To find the pressure at which the density of HfW3Mo2N6 (C2/m) is 14.151 g/cm³, within 0.010 g/cm³, I ran a series of calculations with LDA in SIESTA 5.4.2. I should add that I can only run the calculations at 0, 2, 4 and 6 GPa and at nothing in between.

At 0 GPa, the first calculation came out at 13.943 g/cm³. The value so far was too low, and since pressure raises the density, the next setting had to lie on the side that corrects this. I chose 4 GPa, which gave 14.084 g/cm³. Drawing a straight line through the last two results puts the target at roughly 5.9 GPa. The closest setting I could use was 6 GPa, and there the result was 14.153 g/cm³. Since this lies within the tolerance, the search was complete after three runs.

For reference, the table below lists every run from above in the order it was done.

<table>
<tr><th>pressure (GPa)</th><th>density (g/cm³)</th></tr>
<tr><td>0</td><td>13.943</td></tr>
<tr><td>4</td><td>14.084</td></tr>
<tr><td>6</td><td>14.153</td></tr>
</table>